# A screen of films that contain aluminium for a chosen ionisation energy

The task is to find, among 13 films that contain aluminium, a crystal whose ionisation energy is 5.042 eV, within 0.030 eV. Each candidate is calculated in turn with PBE as implemented in PySCF 2.15.1. The calculations start from structures that had been relaxed with PBEsol. For each candidate, the band gap from earlier calculations is given in the table below.

| candidate | crystal structure | film | band gap (eV) |
|---|---|---|---|
| Al6SbAs2P3(100) | C2 | 12.0 Å | 0.879 |
| AlInSbP(11-20) | R3m | 4.2 Å | 1.714 |
| InAlN2(010) | Pmc2_1 | 5.8 Å | 1.281 |
| AlIn4AsP4(11-20) | R3m | 6.2 Å | 0.620 |
| AlGaPN(11-20) | P3m1 | 5.3 Å | 1.078 |
| AlInP2(11-20) | R3m | 4.0 Å | 2.090 |
| Al3In2As5(100) | I-4m2 | 8.3 Å | 1.034 |
| Al5Sb3As2(100) | I-4m2 | 4.2 Å | 1.317 |
| AlP(110) | zinc blende | 15.5 Å | 1.221 |
| AlN(10-10) | wurtzite | 13.5 Å | 2.825 |
| AlIn2Sb2As(11-20) | P3m1 | 6.6 Å | 0.232 |
| Al2CO(11-20) | P-6m2 | 3.5 Å | 2.451 |
| AlInAs2(11-20) | R3m | 6.2 Å | 0.392 |

In films that contain aluminium, as earlier results show, those with a larger band gap mostly also have a higher ionisation energy. The search is directed accordingly.

The search begins with AlIn4AsP4(11-20). Its ionisation energy is 5.370 eV. Since the result is too high, the next candidate should have a smaller band gap. We choose AlIn2Sb2As(11-20), with 0.232 eV, and obtain 4.762 eV. A linear estimate from the last two results places the target near a band gap of 0.411 eV. The closest remaining candidate is AlInAs2(11-20) (0.392 eV), which yields 5.032 eV. This crystal matches the target of 5.042 eV within the tolerance and is the one that was looked for.